On the biaxial strain in the (11-20) plane required for a given mean nearest-neighbour distance of Al2GaN3 (P3m1)

The task is to find the biaxial strain in the (11-20) plane at which the mean nearest-neighbour distance of Al2GaN3 (P3m1) reaches 1.8983 Å, within 0.0020 Å. This is answered by calculations with PET-OMat-S in UPET. Runs are possible at -1, 0, +1 and +2 %, and at no intermediate or other setting.

The search begins at 0 %, where the result is 1.9121 Å.

With the value too high, the choice of the next setting follows from physics: stretching a crystal usually moves its atoms apart. The run at -1 % gives 1.8985 Å. The target is thus met within the tolerance, and the search concludes after two runs.